## The electron affinity of films that contain calcium: looking for a target value

The question in this section is which of 12 films that contain calcium has an electron affinity of 0.79 eV, to within 0.10 eV. The electron affinity was calculated one candidate at a time with r2SCAN in VASP. The geometries come from an earlier relaxation with PBEsol. Earlier calculations give the band gap for every candidate, as shown in the following table.

| candidate | crystal structure | film | band gap (eV) |
|---|---|---|---|
| CaZn2SbAs(11-20) | P3m1 | 8.5 Å | 1.07 |
| CaMg2Bi2(0001) | P-3m1 | 22.8 Å | 1.21 |
| Ca2ZrSnS6(010) | P2_1/c | 7.0 Å | 1.52 |
| Ca2OsH6(111) | Fm-3m | 12.4 Å | 3.13 |
| Rb2CaH4(001) | – | 15 Å, H at the surface | 3.69 |
| CaICl(111) | – | 8 Å, I at the surface | 4.77 |
| CaCd2As2(11-20) | P-3m1 | 8.7 Å | 0.83 |
| CaMg2Sb2(0001) | P-3m1 | 22.4 Å | 1.42 |
| CaPb2Sb2(0001) | – | 8 Å, Pb at the surface | 0.16 |
| Ca2CuO3(010) | Immm | 7.6 Å | 0.78 |
| CaTe(110) | – | 9 Å, Ca at the surface | 1.96 |
| CaHF(110) | half-Heusler | 11.5 Å | 4.56 |

Earlier results for films that contain calcium show that those with a larger band gap mostly have a smaller electron affinity, and this was used to guide the choice of candidates.

1. The first candidate is CaPb2Sb2(0001), and its electron affinity comes out as 3.06 eV.
2. The value is above the target, so the next candidate has a larger band gap. This is Ca2OsH6(111) (3.13 eV), which gives 0.79 eV.

Since this is within the tolerance, the search ended here with the crystal that was being looked for, having needed two runs.